Determination of the biaxial strain in the (0001) plane at which SiGe2Sn (P3m1) attains a specified volume per atom

This entry documents a search for the biaxial strain in the (0001) plane at which SiGe2Sn (P3m1) attains a volume per atom of 25.4 Å³ (tolerance 0.1 Å³), using PBEsol in VASP 6.6.1. Results exist for the settings -1.5, -0.75, 0, +0.75 and +1.5 % only. Intermediate settings were not computed.

A first calculation at 0 % gives 24.7 Å³. As stretching a crystal usually gives it more volume, and the value obtained so far was too low, the search continued with +1.5 %. The result was 25.3 Å³. As the result falls within the tolerance, the search is complete.